Searching among crystals that contain scandium for a given band gap

The task: find which of 17 crystals that contain scandium reaches a band gap of 2.868 eV, within 0.200 eV, calculating one candidate at a time with PBE in SIESTA. The structures were relaxed beforehand with PBEsol. Known values of mean atomic mass for the candidates:

```
candidate            mean atomic mass (u)
ScNbSi2O8 (I-4m2)                      27
YSc2GaN4 (R3m)                         38
YScSi2O7 (C2)                          27
Sc2GaInO6 (P-3m1)                      37
Sc4AlN5 (I4/m)                         28
ScCoSi (Pnma)                          44
ScAlO3 (R32)                           24
Sc3Al3InN7 (I4mm)                      31
ScAl2GaO6 (R3)                         26
ScTaSiGe (Pmc2_1)                      82
Sc2Ga3BiN6 (P3m1)                      49
NaScZr2O6 (P4/mmm)                     35
Sc4Al2GaInN8 (P2/m)                    33
ScAl2GaN4 (R-3m)                       28
Sc2CoGeN4 (P-6m2)                      35
ScNbGa2Sb2 (Amm2)                      87
ScInO3 (R3c)                           42
```

For crystals that contain scandium, earlier results link a higher mean atomic mass to lower values of band gap in most cases, which guides the choice of candidate.

For Sc4Al2GaInN8, the first candidate, the band gap is 0.839 eV. Too low. Moving to a lower mean atomic mass, the next candidate is ScAlO3 (24 u), which yields 4.388 eV. The value is too high, so Sc3Al3InN7 is tried next for its higher mean atomic mass of 31 u. It gives 0.310 eV. The value is too low, so ScAl2GaO6 is tried next for its lower mean atomic mass of 26 u. It gives 4.673 eV. This is above the target. A candidate with a higher mean atomic mass should help, and Sc4AlN5 has one, at 28 u. Its result is 0.239 eV. That is too low, so a crystal with a lower mean atomic mass comes next: ScNbSi2O8, with 27 u. It gives 2.895 eV. This crystal is the one looked for, found after six runs.